### Target volume per atom of CrC (WC type): determination of the biaxial strain in the (0001) plane

At which biaxial strain in the (0001) plane does the volume per atom of CrC (WC type) reach 7.902 Å³, within 0.020 Å³? Calculations with rSCAN in GPAW 26.7.0 answer this. Runs can be performed at -3, -2, -1 and 0 % and at no other setting.

At 0 %, the first result is 8.158 Å³. So far the value is too high, and stretching a crystal usually gives it more volume. This points to −1 %, which gives 8.035 Å³. By a straight line through the last two results, the target lies at about −2.1 %. Run at the nearest setting, −2 %: 7.913 Å³. This meets the target within the tolerance, and no further runs are needed.

The runs above are tabulated in the order made.

| strain (%) | volume per atom (Å³) |
|---|---|
| 0 | 8.158 |
| −1 | 8.035 |
| −2 | 7.913 |